At which thickness of a film with (001) faces does the density of states near the Fermi level of HfTa2C3 (Immm) reach 0.672 states/eV per atom, within 0.020 states/eV per atom? Calculations with PBE in VASP 6.6.1 answer this. Results can be obtained at 4.8, 9.6, 14.4 and 19.2 Å only.

The first run is at 14.4 Å and gives 0.293 states/eV per atom. The value is below the target. With one point the direction is unknown. A second run at 9.6 Å gives 0.361 states/eV per atom.

That moved toward the target but stopped short. A run further on, at 4.8 Å, gives 0.669 states/eV per atom. This is within the tolerance. The search ends.